At what share of In replaced by Al does the volume per atom of InAs (zinc blende) come to 28.295 Å³, within 0.300 Å³? This is settled by calculations with UPET using PET-MAD-S 1.6. It should be kept in mind that the available settings are limited to 0, 25, 50, 75 and 100 %.

A calculation at 50 % provides the starting value of 25.511 Å³. This value is too low, and since a single run cannot show which direction to take, a second run is made at 75 %, giving 24.187 Å³. The last step went the wrong way, so the next run is made on the other side, at 25 %, giving 26.912 Å³. Moving in the right direction without yet reaching the target, the search proceeds to 0 %, where the result is 28.414 Å³. Since this meets the target of 28.295 Å³ within the tolerance, the search ended here, having required four runs in all. Interpolated between the runs, the setting for a value of precisely 28.295 Å³ is about 2.0 %.

Each of the calculations discussed above is listed in the table that follows, in the order in which it was run.

```
share replaced (%)	volume per atom (Å³)
50	25.511
75	24.187
25	26.912
0	28.414
```